To find which of 9 crystals of four elements has a band gap of 4.900 eV within 0.200 eV, I calculated the band gap for one candidate at a time with HSE06 in VASP. The crystal structures were relaxed beforehand with r2SCAN, not with the method used for these values.

The mean atomic mass of each candidate, known in advance, is listed here.

```
candidate	mean atomic mass (u)
LaScZnO4 (I4mm)	45
In6AsPN4 (P3m1)	71
Hf2TiNbO8 (I-42m)	52
Ca2TiSnO6 (R3)	34
GaIn4Sb4P (Cm)	105
Al3Ga3AsP5 (Cm)	43
LaYSc2O6 (P-3m1)	41
Rb2NaRhF6 (Fm-3m)	41
ZnAg2GeTe4 (I-4)	108
```

Among crystals of four elements, a higher mean atomic mass has mostly gone together with a smaller band gap in earlier results, and we can use that to pick candidates. The calculation for ZnAg2GeTe4, the first candidate, gives 0.867 eV. Too low. A lower mean atomic mass should help, so LaScZnO4 is next, with a mean atomic mass of 45 u, and it gives 2.067 eV. That is too low, so the next candidate should have a lower mean atomic mass: Ca2TiSnO6, with 34 u. It gives 4.856 eV. So this crystal is the one, found after three runs.